To find a maximum zone-centre phonon frequency without LO shift of 451.5 cm⁻¹ within 20.0 cm⁻¹ among 10 crystals that contain aluminium, we calculated the candidates one at a time with PET-MAD-S 1.6 in UPET.

The table below lists the mean nearest-neighbour distance of each candidate, as found in earlier calculations.

| candidate | structure | mean nearest-neighbour distance (Å) |
|---|---|---|
| Al2GaBi2P | Imm2 | 2.51 |
| Al3In2As2P3 | R3m | 2.42 |
| Al3CuPt | P3m1 | 2.48 |
| Sc4AlN5 | R-3m | 2.19 |
| AlPt7 | Fm-3m | 2.77 |
| Al3Sb2As | Imm2 | 2.54 |
| AlGa4As4N | R3m | 2.29 |
| LiAlPF | P6_3mc | 2.07 |
| Al6Sb3As2P | Pm | 2.50 |
| Al2In4SbN5 | Cm | 2.04 |

Earlier results for crystals that contain aluminium show that those with a larger mean nearest-neighbour distance mostly have a lower maximum zone-centre phonon frequency without LO shift. This helps decide which candidate to try next. The search begins with Al2GaBi2P, at 406.9 cm⁻¹. The result is below the target, so the next candidate should have a smaller mean nearest-neighbour distance. Al3CuPt, with 2.48 Å, comes out at 377.6 cm⁻¹. With Al3CuPt, the result moved away from the target instead of toward it. The mean nearest-neighbour distance isn't all that counts, so we go on with the search. Since that is too low, we pick Al3In2As2P3, whose mean nearest-neighbour distance is smaller at 2.42 Å. Its result is 460.0 cm⁻¹. Al3In2As2P3 meets the target with 460.0 cm⁻¹, after three runs.